The question here is which pressure sets the density of Sb2O5 (P2_1/c) to 6.92 g/cm³, within 0.02 g/cm³, and we answer it with r2SCAN+rVV10 calculations in the unnamed code. Only the settings 0, 2.5, 5 and 10 GPa are open to calculation.

At 0 GPa, the first run yields 6.78 g/cm³. The current result is too low. It is known that pressure raises the density. The search accordingly steps to 2.5 GPa, where the value becomes 6.88 g/cm³. Continuing in the same direction, we calculate at 10 GPa and get 7.17 g/cm³. Since the results at 2.5 GPa and 10 GPa bracket the target, the next run is at 5 GPa, between the two. It gives 6.98 g/cm³. Neither 2.5 GPa nor 5 GPa gives a result within the tolerance, although the target of 6.92 g/cm³ lies between them and no setting exists in between. The nearest result belongs to 2.5 GPa, with 6.88 g/cm³, and a straight line through both results meets the target at approximately 3.5 GPa.